At what share of Si replaced by Ge does the lattice parameter a of CoSi2 (fluorite) come to 5.36 Å, within 0.01 Å? To find out, we ran PBEsol calculations in GPAW 26.7.0 at several settings. The calculations can only be carried out at 0, 6.25, 12.5 and 25 %, so the answer has to come from among these settings.

Starting from 25 %, the result is 5.39 Å.

Since the extreme setting we began with gave a value that was too high, the search could only proceed in one direction. Running 6.25 % next gave 5.34 Å.

A linear estimate based on the last two runs suggests about 13.8 %, so the next run is at 12.5 %, which comes out at 5.36 Å.

That is close enough to the target of 5.36 Å, and no further runs are needed.